**Tuning the band gap of HfSi2GeO8 (Pmmm) by pressure**

Calculations with PBEsol, carried out in GPAW, are used to find the pressure at which HfSi2GeO8 (Pmmm) has a band gap of 1.699 eV, to within 0.010 eV. At settings other than 0, 5, 10 and 20 GPa, no runs could be done.

The first run, at 0 GPa, gives 1.581 eV. The value from the first run is too low, and that run used the extreme setting. Accordingly, the search continues on the one remaining side with 5 GPa, which gives 1.643 eV. Drawing a straight line through the two most recent results gives an estimate of about 9.5 GPa. At the nearest available setting, 10 GPa, the value is 1.698 eV. The deviation from the target is now within the tolerance, and the search is concluded.